### Matching a required effective hole mass among sheets that contain selenium

The search covers 12 sheets that contain selenium for an effective hole mass of 0.726 mₑ ± 0.030 mₑ. Each candidate is calculated separately with PBEsol in VASP. For each candidate, the minimum direct gap is available from earlier calculations. The values are as follows.

| candidate | minimum direct gap (eV) |
|---|---|
| Pt3SnSe8 | 1.23 |
| W3MoTe2Se6 | 1.40 |
| Zr3HfSe6S2 | 0.36 |
| PtTeSe | 1.22 |
| Mo2TeSe2S | 1.42 |
| Sn2Se3S | 0.87 |
| AgBiP2Se6 | 1.47 |
| Mo3Se2S4 | 1.74 |
| In4TeSe2S | 1.29 |
| AlGaAu2Te2Se2 | 0.59 |
| PdSe2 | 1.48 |
| BiSb5Te7Se2 | 0.84 |

Among sheets that contain selenium, a larger minimum direct gap has mostly gone with a larger effective hole mass in earlier results. The search uses this to choose candidates. The search starts with PdSe2: effective hole mass is 1.029 mₑ. To bring the value down, Sn2Se3S (minimum direct gap 0.87 eV, so smaller) is tried: 0.378 mₑ. Linear estimate: minimum direct gap near 1.20 eV. The nearest remaining candidate, PtTeSe at 1.22 eV, gives 0.876 mₑ. The search rule, applied to the data collected, narrows the required minimum direct gap to between 0.87 eV and 1.22 eV. None of the candidates still untested lies inside these limits. PtTeSe came closest, with 0.876 mₑ. The search is therefore stopped without a crystal that meets the target of 0.726 mₑ.